### Finding the right strain along [11-20] under uniaxial stress for the minimum direct gap of Mo2SeS3 (P3m1)

For Mo2SeS3 (P3m1), we want a minimum direct gap of 1.190 eV (within 0.008 eV) and ask which strain along [11-20] under uniaxial stress gives it. Calculations with PBE in GPAW 26.7.0 were used to find out. We did not relax the structures in this step. They had already been relaxed with PBE+D3(BJ). Our choice was restricted to the settings we could actually run, which were 0, +1.2, +2.4 and +3.6 %.

The first run, at 0 %, gives 1.300 eV.

The value from the first run, at the extreme setting, was too high. With only one direction left to go, we moved on to +2.4 %. This run gave 1.189 eV.

That is within the tolerance, so the search stops here.